## Finding the thickness of a film with (11-20) faces that sets the ionisation energy of CdGeN2 (P3m1)

Question: at which thickness of a film with (11-20) faces does the ionisation energy of CdGeN2 (P3m1) reach 5.365 eV, within 0.020 eV? We answer this with PBEsol calculations in GPAW. Runs can be done at 4.9, 6.6, 8.2 and 9.9 Å and nowhere else. Any answer has to come from one of these settings.

The search begins at 9.9 Å, with a result of 5.009 eV. The opening run used one end of the settings. Its value is below what we want. Only the settings on one side can help now. With 8.2 Å, the result is 5.062 eV. We moved in the right direction but fell short. So we go on to 4.9 Å. The result is 5.355 eV. The result falls within the tolerance. The search is done, with three runs in total.

The table below lists every run described above, in the order it was made.

| thickness (Å) | ionisation energy (eV) |
|---|---|
| 9.9 | 5.009 |
| 8.2 | 5.062 |
| 4.9 | 5.355 |